Biaxial strain in the (0001) plane required for a target band gap in BP (wurtzite)

The question considered is which biaxial strain in the (0001) plane brings the band gap of BP (wurtzite) to 1.62 eV, with a tolerance of 0.02 eV. It is answered by HSE06 calculations in PySCF 2.15.1. The crystal structures were relaxed beforehand with PBEsol. The search is restricted to the computed settings, namely -1, 0, +1 and +2 %.

The run at 0 %, the first of the series, gives 1.78 eV. As the result exceeds the target and its dependence is not yet known, a further run is made at +2 %. It gives 1.96 eV. A straight line through the last two runs reaches the target at about -1.8 %. The nearest available setting is -1 %, which gives 1.63 eV. The result is close enough to 1.62 eV, so no further runs are needed. The search took three runs.